Target maximum zone-centre phonon frequency without LO shift in crystals of space group Fm-3m

Using PBE in VASP, the maximum zone-centre phonon frequency without LO shift is calculated for candidates from 14 crystals of space group Fm-3m in turn until one lies within 20.0 cm⁻¹ of 1606.6 cm⁻¹. The following values of the volume per atom come from earlier calculations on the candidates.

| candidate | volume per atom (Å³) |
|---|---|
| Ba2CoMoO6 | 13.48 |
| FePb2H6 | 11.28 |
| Sr2ZnWO6 | 13.00 |
| K2InAuBr6 | 33.77 |
| SrTi2SnO6 | 12.27 |
| InPb2BiO6 | 15.14 |
| NbW3 | 16.53 |
| Ba2NiMoO6 | 13.31 |
| GaPb2BiO6 | 13.89 |
| Cs2NaBiF6 | 20.37 |
| Mg7Ta | 21.07 |
| Cs2HfCl6 | 34.27 |
| SbF3 | 11.43 |
| AlPb2BiO6 | 13.25 |

The candidates are crystals of space group Fm-3m. For such crystals of space group Fm-3m, earlier results link a larger volume per atom with a lower maximum zone-centre phonon frequency without LO shift in most cases. The choice relies on this link.

The first calculation, for Cs2NaBiF6, yields a maximum zone-centre phonon frequency without LO shift of 426.5 cm⁻¹. The value falls short of the target, so the search moves to a smaller volume per atom. FePb2H6, at 11.28 Å³, gives 1605.3 cm⁻¹. The value falls inside the tolerance. This is the crystal the search was for.